We sought, among 11 crystals that contain silicon, one with a minimum direct gap of 0.96 eV, within 0.10 eV. The minimum direct gap was calculated for one candidate at a time, using r2SCAN in the unnamed plane-wave code.

The volume per atom of each candidate, known from earlier calculations, is listed in the following table.

\begin{tabular}{lr}
\hline
candidate & volume per atom (Å³) \\
\hline
Si3GeO8 (P-4m2) & 17.8 \\
Y2SiGeO7 (Cm) & 13.6 \\
HfSi2O6 (C222) & 16.8 \\
ZnCu2SiS4 (I-4) & 17.9 \\
Si4GeC5 (P3m1) & 10.6 \\
Sr3TaIn3Si2O14 (P321) & 14.4 \\
GaAgSiSe4 (I-4) & 25.5 \\
Si3CO8 (C2) & 11.5 \\
Zn2SiO4 (I-42d) & 11.3 \\
SiPb6O8 (F-43m) & 20.1 \\
Cs3La3Si2Cl4 (Cc) & 38.5 \\
\hline
\end{tabular}

Among crystals that contain silicon, a larger volume per atom has mostly gone with a smaller minimum direct gap in earlier results. The search was guided by this relation.

We began with GaAgSiSe4, whose minimum direct gap comes out as 2.35 eV. Being too high, the value calls for a larger volume per atom. For Cs3La3Si2Cl4, with 38.5 Å³, the result is 0.96 eV. Accordingly, this is the crystal being sought, found after two runs.